# Search over biaxial strain in the plane normal to [001] for a chosen shortest interatomic distance of MgS (rock salt)

Calculations with r2SCAN in the unnamed code are used to find the biaxial strain in the plane normal to [001] at which MgS (rock salt) has a shortest interatomic distance of 2.604 Å, within 0.006 Å. The set of permitted settings is limited to -4.72, -4.53, -2.2 and 0 %.

The initial run is made at -4.53 % and gives 2.485 Å. The result is too low, and because stretching a crystal usually moves its atoms apart, the search moves to 0 %. This run gives 2.603 Å. This is within the tolerance of the target, and the search ends after two runs.